The task is to find, among 14 crystals of two elements, one whose maximum zone-centre phonon frequency without LO shift equals 409.98 cm⁻¹ within 30.00 cm⁻¹. Calculations with Tersoff in LAMMPS are done one candidate at a time. Each candidate's volume per atom is available from earlier calculations. These values appear in the table that follows.

| candidate | structure | volume per atom (Å³) |
|---|---|---|
| SiGe5 | Imm2 | 22.162 |
| Si3C | P-4m2 | 14.336 |
| Si2Ge | I-4m2 | 20.849 |
| Si9C | R3m | 18.011 |
| SiO2 | I-42d | 15.937 |
| Si5Ge | P-3m1 | 20.437 |
| Si7Ge | P-43m | 20.335 |
| Si9Ge | Cm | 20.274 |
| SiGe3 | C2/m | 21.935 |
| Si5Ge9 | R3m | 21.651 |
| Si2Ge | Imma | 20.846 |
| SiGe5 | P3m1 | 22.163 |
| Si7Ge | Pm | 20.334 |
| Si5Ge | I-4m2 | 20.436 |

We draw on earlier results for crystals of two elements. In these, a larger volume per atom usually comes with a lower maximum zone-centre phonon frequency without LO shift. The search is guided accordingly.

We begin with Si5Ge9. The result is 500.70 cm⁻¹. Too high. We move to a larger volume per atom and select SiGe5 (P3m1), with 22.163 Å³. There the value is 425.03 cm⁻¹. This is the crystal we were looking for.